The question is which of 9 crystals of three elements has a mean nearest-neighbour distance of 2.816 Å, to within 0.040 Å. Candidates are calculated one after the other with SevenNet-0 in SevenNet 0.13.0. The candidates and their known mean atomic masses are listed below.

```
candidate,structure,mean atomic mass (u)
NbBO4,I4_1/amd,28.0
B2PN,I-42d,16.7
AlGa2Co3,I4/mmm,57.2
HfZn3Ga3,R-3m,83.4
Li2CdGe,Heusler,49.7
VCrO4,I4_1md,27.8
Li2GaAu,F-43m,70.1
In2NiCu,P4/mmm,88.0
Cr2NiO4,spinel,32.4
```

The choice among candidates rests on a trend seen earlier for crystals of three elements. There, a larger mean nearest-neighbour distance mostly accompanies a higher mean atomic mass. B2PN is calculated first. The result is 1.699 Å. The value falls short of the target, so the search moves to a higher mean atomic mass. The next candidate, Li2GaAu, has 70.1 u. It yields 2.710 Å. A linear estimate based on the two most recent results suggests a mean atomic mass of about 75.7 u. The nearest remaining crystal is HfZn3Ga3, whose mean atomic mass is 83.4 u. It gives 2.803 Å. It meets the target of 2.816 Å within the tolerance. The search ends after three runs.